# Target formation energy among crystals that contain zirconium

The aim is to find, among 11 crystals that contain zirconium, one with a formation energy of -1.50 eV/atom (tolerance 0.10 eV/atom). Candidates are calculated one by one using SevenNet-l3i5 in SevenNet.

Values of volume per atom from earlier calculations are listed for every candidate below.

| candidate | volume per atom (Å³) |
|---|---|
| CaZrAg2Te4 (Cmm2) | 29.133 |
| ZrCrAgTe4 (P2/m) | 28.471 |
| SrZrCu4Si4 (P4mm) | 15.914 |
| ZrHfSiGeO8 (I-4) | 10.357 |
| ZrNbC (P3m1) | 15.826 |
| SrZr2PbO6 (I-42m) | 14.511 |
| Sr3ZrTi2O9 (P-3m1) | 13.072 |
| KLaZr2O6 (Pmm2) | 14.768 |
| ZrPbBi2O6 (I-42m) | 16.270 |
| BaSrZr2O6 (Fm-3m) | 15.103 |
| BaZrNbSnO6 (F-43m) | 14.566 |

For crystals that contain zirconium, earlier results link a larger volume per atom to a higher formation energy in most cases, so candidates were chosen with this in mind.

The first candidate is BaZrNbSnO6, with a formation energy of -2.53 eV/atom.

With the result too low, the next choice is ZrPbBi2O6, which has a larger volume per atom (16.270 Å³). The calculation gives -1.44 eV/atom.

The result lies within the tolerance, which makes this the crystal being looked for.